For HfMo2N3 (P-6m2), the biaxial strain in the (10-10) plane is adjusted until the mean nearest-neighbour distance comes to 2.196 Å, within 0.002 Å. The mean nearest-neighbour distance is calculated with PBE in VASP 6.6.1. Runs are available only at -1.5, 0, +1.5 and +3 %.

The first run, at 0 %, gives 2.214 Å.

The last result was too high. The next setting was chosen on the side indicated by a known effect. That effect is that stretching a crystal usually moves its atoms apart. With −1.5 %, the value is 2.197 Å. This value lies close enough to the target of 2.196 Å. The search is complete.